We want a crystal with an elastic constant C11 of 102.7 GPa, within 8.0 GPa, from a list of 12 crystals that contain scandium. Method: PET-OMat-S, program: UPET, one candidate per run. Each candidate's volume per atom is known from previous calculations and listed below.

```json
[
  {"candidate": "Sc2Pd3Ru3C2 (P-4m2)", "volume per atom (Å³)": 14.054},
  {"candidate": "ScAl2BiO6 (P-3m1)", "volume per atom (Å³)": 11.816},
  {"candidate": "Sc2V2SiGe (P4mm)", "volume per atom (Å³)": 16.917},
  {"candidate": "Sc3Al3Ga2Ru (P-62m)", "volume per atom (Å³)": 17.843},
  {"candidate": "CaMgSc4Se8 (F-43m)", "volume per atom (Å³)": 26.604},
  {"candidate": "LiScCo4Se8 (F-43m)", "volume per atom (Å³)": 19.785},
  {"candidate": "ScAl (CsCl type)", "volume per atom (Å³)": 19.320},
  {"candidate": "SmScIr4 (F-43m)", "volume per atom (Å³)": 17.804},
  {"candidate": "ScGa2N3 (P6_3mc)", "volume per atom (Å³)": 12.739},
  {"candidate": "RbScCuN2 (P-4m2)", "volume per atom (Å³)": 19.058},
  {"candidate": "Sc3GaN4 (P-43m)", "volume per atom (Å³)": 13.934},
  {"candidate": "ScPt5 (P6/mmm)", "volume per atom (Å³)": 17.888}
]
```

In earlier results for crystals that contain scandium, those with a larger volume per atom mostly showed a lower elastic constant C11. So we lean on the volume per atom when choosing. Starting with SmScIr4: 276.9 GPa. Since the value exceeds the target, the next candidate is CaMgSc4Se8, whose volume per atom is larger at 26.604 Å³. Its result is 61.4 GPa. Below target. Next is LiScCo4Se8, with a smaller volume per atom (19.785 Å³). Result: 73.9 GPa. Too low, so we chose RbScCuN2, with a smaller volume per atom of 19.058 Å³. It gives 101.8 GPa. So this crystal is the one the search was after. Done after four runs.